The task is to identify which of 13 crystals that contain yttrium has a volume per atom of 15.491 Å³, within 0.500 Å³. The volume per atom is calculated with MACE-MPA-0+D3(BJ) in MACE, one candidate at a time.

The following table gives the known mean atomic mass for every candidate.

| candidate | structure | mean atomic mass (u) |
|---|---|---|
| YAgH4O4 | P2/m | 26.5 |
| YAl3O6 | R-3 | 26.6 |
| YNbO4 | P2_1 | 41.0 |
| Y4As2S3 | P-6m2 | 66.8 |
| Y2Sc4InN7 | I4mm | 40.8 |
| Lu2YGaO6 | P-6m2 | 60.5 |
| Y2SnPbO6 | R32 | 60.0 |
| LaYScAlO6 | I-4 | 39.6 |
| LaY3I4O4 | I4mm | 81.4 |
| Y3InN4 | C2/m | 54.7 |
| YTaO4 | P2_1 | 55.6 |
| Y3NbO7 | Pnma | 42.9 |
| YSc2In2N5 | R-3m | 47.8 |

For crystals that contain yttrium, earlier results indicate that the volume per atom is mostly larger where the mean atomic mass is higher. This trend is used to choose the next candidate.

The search begins with Y3InN4, which gives 14.000 Å³.

The value is below the target. A higher mean atomic mass is therefore sought, and Y2SnPbO6 (60.0 u) is calculated next, giving 15.430 Å³.

Accordingly, this is the crystal sought, and the search is concluded.